Choosing among crystals of two elements by density

In this exercise, the density of 14 crystals of two elements is calculated one candidate at a time, using PBEsol in VASP 6.6.1, until one comes within 0.60 g/cm³ of 3.19 g/cm³.

Each candidate is listed below together with its mean atomic mass, which is known in advance.

| candidate | mean atomic mass (u) |
|---|---|
| Al5Cu (C2/m) | 33.08 |
| Si7Pb (Amm2) | 50.47 |
| Fe3Ni (I4/mmm) | 56.56 |
| MoP2 (Cmc2_1) | 52.63 |
| Ag3Sb (Cu3Au type) | 111.34 |
| NiPd3 (P6_3/mmc) | 94.49 |
| NiIr7 (C2/m) | 175.53 |
| Ni3Pt (Pmmm) | 92.79 |
| PtSn2 (Pnnm) | 144.17 |
| ZrW9 (P-6m2) | 174.58 |
| SeO2 (P2_12_12_1) | 36.99 |
| Si7Sn (R3m) | 39.41 |
| PdBi (rock salt) | 157.70 |
| LiAs (NiAs type) | 40.93 |

To guide the choice, we rely on earlier results for crystals of two elements: where the mean atomic mass is higher, the density is mostly higher as well. The first candidate is PdBi, whose density comes out at 11.72 g/cm³. Since the value is too high, we try Fe3Ni, whose mean atomic mass is lower at 56.56 u. The result is 9.11 g/cm³. To bring the value down, we pick a crystal with a lower mean atomic mass: Al5Cu, at 33.08 u. This gives 3.60 g/cm³. As this falls within the tolerance, the search ends with this crystal, after three runs in total.